## Searching crystals of four elements for a target density

This search goes through 15 crystals of four elements one at a time, calculating the density with PBEsol in VASP 6.6.1, until one reaches 4.8 g/cm³ within 0.2 g/cm³.

The table lists the known mean atomic mass of every candidate.

```
candidate	structure	mean atomic mass (u)
MnSbSe2I	C2/m	92.31
VMoSiGe3	Cm	65.48
AlGaCu2O4	Imm2	35.97
Zr2TaWSi4	Pmmm	82.45
K3TaNb2O9	Amm2	41.87
ScTaAlAs	Pmmn	81.95
ScCuTeS	Pmm2	67.04
RbAlPBr	Cc	55.83
TiCo2IrSi4	Pm	58.79
ZrV2W3Si3	Amm2	92.10
ZnInNiBi	P3m1	111.97
YAgSO	P3m1	61.21
SrV2P4O14	P-1	25.59
HfPbBi2O6	Pmm2	89.96
MgZn3Hg2Se6	Cc	91.29
```

Going by earlier results for crystals of four elements, candidates with a higher mean atomic mass should mostly have a higher density, so the choice is made on that basis.

For RbAlPBr, the first candidate, the density is 3.0 g/cm³. Too low. A higher mean atomic mass should help, so ScTaAlAs (81.95 u) comes next, giving 7.2 g/cm³. From the last two runs, a linear estimate points to a mean atomic mass of about 67.02 u. ScCuTeS, with 67.04 u, is closest among the rest and yields 5.4 g/cm³. Linearly, the target should lie at a mean atomic mass of about 62.07 u. The nearest remaining crystal is YAgSO (61.21 u), which gives 4.7 g/cm³. That identifies the crystal sought, and no further candidates are needed.